Candidates: 12 crystals that contain copper. Target minimum optical phonon frequency: 34.68 cm⁻¹, within 4.00 cm⁻¹. Method: PBEsol in the unnamed code, one candidate at a time. The table lists the bulk modulus for each candidate. The values come from earlier calculations.

```
candidate	structure	bulk modulus (GPa)
Ta2Al3Cu	R-3m	172.51
Zn2AlCu5	I4/mmm	144.29
BaGa3Cu	I4mm	61.36
CuRh	WC type	221.85
Cu2Ru	Immm	214.35
GaIn2Cu3O6	C2/m	144.59
Cu2HgGeTe4	I-42m	53.96
Ga2Cu2Se3S	C2	74.73
AlCu2Pt	P-3m1	173.79
CuAg3	Cu3Au type	129.03
Al2CuAsSe2	I-4m2	72.90
Cu2AgRh	Heusler	177.12
```

For crystals that contain copper, bulk modulus and minimum optical phonon frequency tend to rise together. Earlier results show a higher bulk modulus mostly paired with a higher minimum optical phonon frequency. This steers the choice.

First up: Cu2Ru, with a calculated minimum optical phonon frequency of 150.99 cm⁻¹.

That is too high. The next candidate has a lower bulk modulus: Cu2HgGeTe4, at 53.96 GPa. It gives 35.88 cm⁻¹.

This is the crystal sought. The search ends after two runs.